**Screening of films that contain tellurium for a target ionisation energy**

Among 12 films that contain tellurium, a crystal with an ionisation energy of 5.627 eV within 0.050 eV is sought. The ionisation energy is calculated for one candidate at a time, with LDA in GPAW 26.7.0. The geometries used here were obtained from an earlier relaxation with r2SCAN.

For each candidate, the band gap has been obtained in earlier calculations. The values are as follows.

| candidate | crystal structure | film | band gap (eV) |
|---|---|---|---|
| Pb2TeSe(110) | P4mm | 6.3 Å | 1.0 |
| Cd2HgTeS2(11-20) | P3m1 | 8.6 Å | 1.1 |
| Pb4Te2SeS(010) | C2/m | 8.8 Å | 1.0 |
| SnPbTeS(100) | Pmmn | 8.7 Å | 0.5 |
| CdSiTeC(11-20) | R3m | 3.9 Å | 1.4 |
| InTlTe2(101) | I4/mcm | 10.9 Å | 0.8 |
| MgCd2Te2Se(11-20) | P3m1 | 4.5 Å | 2.2 |
| BaTeO3(001) | P2_1/m | 13.5 Å | 2.7 |
| Cs2TeI6(111) | Fm-3m | 13.4 Å | 1.4 |
| ZnCdTe2(11-20) | P3m1 | 8.8 Å | 1.6 |
| MgZn2Te3(11-20) | P3m1 | 4.4 Å | 2.4 |
| Zn2TeSe(11-20) | P3m1 | 6.3 Å | 2.0 |

A trend is known from earlier results for films that contain tellurium: a larger band gap mostly goes with a higher ionisation energy. It is applied here to guide the choice.

1. For Pb2TeSe(110), the first candidate, an ionisation energy of 4.748 eV is obtained.
2. With the result too low, MgCd2Te2Se(11-20) is calculated next, as its band gap of 2.2 eV is larger. The value obtained is 5.891 eV.
3. From a straight line through the two most recent points, a band gap of about 1.9 eV is expected to meet the target. Among those left, Zn2TeSe(11-20) (2.0 eV) is nearest, and its result is 5.874 eV.
4. With the result too high, ZnCdTe2(11-20) is calculated next, as its band gap of 1.6 eV is smaller. The value obtained is 5.601 eV.

The target of 5.627 eV is met, so this is the crystal that was looked for.